The question here is at which strain along [11-20] under uniaxial stress the minimum direct gap of AlBN2 (P3m1) reaches 5.07 eV, within 0.01 eV, and we answer it with PBEsol+D3(BJ) calculations in Quantum ESPRESSO. Runs are only possible at the following settings: -3, -2, -1 and 0 %.

At 0 %, the first calculation yields 5.11 eV. The first run used the setting at the very end of the range, and its result came out too high. That leaves only the settings on one side of it, so the next run used -1 %, which gave 5.09 eV. From a straight line through the previous two points, the target should lie at roughly -2.0 %. Running at the nearest setting, -2 %, gives 5.04 eV. The target of 5.07 eV lies between the results for -2 % and -1 %, two neighbouring settings, and neither is close enough to count. The search therefore ends with -1 % as the closest setting, at 5.09 eV. Linear interpolation between the two results suggests the target would be reached at about -1.4 %.